### Strain normal to the plane of NiPtSiGe (Pm) as a function of biaxial strain in the (001) plane

Calculations with PET-MAD-S 1.6 in UPET are used to find the biaxial strain in the (001) plane at which NiPtSiGe (Pm) has a strain normal to the plane of 2.55 %, within 0.30 %. Runs are restricted to -2.4, -1.2, +1.2 and +2.4 %.

A value of 1.28 % results from the initial run at −1.2 %. Because a crystal that is stretched in a plane usually gets thinner across it, and the value so far is too low, the search was moved to −2.4 %. A value of 2.69 % was found. The result is close enough to 2.55 %, so the search is ended. In total, two runs were made.